The target is a density of 6.621 g/cm³ for ZnHgSeS (R3m), with a tolerance of 0.020 g/cm³. We vary the biaxial strain in the (0001) plane and calculate each setting with Stillinger-Weber in LAMMPS 22 Jul 2025. We can run the calculation at -1.5, 0, +1.5 and +3 %, and at no other setting.

A first run at 0 % yields 6.518 g/cm³. The result so far is too low, and stretching a crystal usually lowers its density. On that basis the search continues with -1.5 %, which returns 6.635 g/cm³. With this result inside the tolerance, the search is complete. It took two runs in total. An interpolation between the runs suggests that exactly 6.621 g/cm³ lies at about -1.32 %.